The question was which of 14 crystals of two elements has a longitudinal speed of sound of 3.0 km/s, within 0.1 km/s. The longitudinal speed of sound was calculated with PET-OMAD-S in UPET, for one candidate at a time.

The mean nearest-neighbour distance of each candidate is known from earlier calculations and is listed below.

```
candidate     structure  mean nearest-neighbour distance (Å)
LiIn3        Cu3Au type                                3.163
SnC           rock salt                                2.371
GaBi        zinc blende                                2.739
InP            wurtzite                                2.544
RuSe2              Pa-3                                2.459
TaAu             P4/mmm                                2.851
AuPd4              R-3m                                2.742
Au2Bi       cubic Laves                                2.967
Zn2Si      antifluorite                                2.518
TaC           rock salt                                2.220
Ta3Nb             Fm-3m                                2.841
In2Te5             I4/m                                2.858
PdAs2              Pa-3                                2.457
MoB2           P6_3/mmc                                1.930
```

Among crystals of two elements, earlier results indicate that the longitudinal speed of sound is mostly lower where the mean nearest-neighbour distance is larger. This served as a guide in the search.

The first candidate taken was PdAs2, and its longitudinal speed of sound came out as 4.9 km/s. Too high a result was obtained, and the next candidate, Ta3Nb, was picked for its larger mean nearest-neighbour distance of 2.841 Å. Its result is 3.6 km/s. The last two results, joined by a straight line, reach the target at a mean nearest-neighbour distance of about 3.018 Å. The candidate nearest to this, Au2Bi (2.967 Å), gave 3.1 km/s. The target of 3.0 km/s is met within the tolerance, so this crystal is the one that was sought.